Tuning the band gap of Sc3InO6 (R3) by strain along [0001] under uniaxial stress

At which strain along [0001] under uniaxial stress does the band gap of Sc3InO6 (R3) reach 3.75 eV, within 0.01 eV? Calculations with PBE in VASP answer this. Calculations can be done at -3.6, -2.4, -1.2 and 0 % and at no other setting.

Starting at 0 %, the result is 3.82 eV. A value that is too high at the outermost setting leaves a single direction open. The search therefore continues with -2.4 % and obtains 3.75 eV. This is within the tolerance, and the search ends.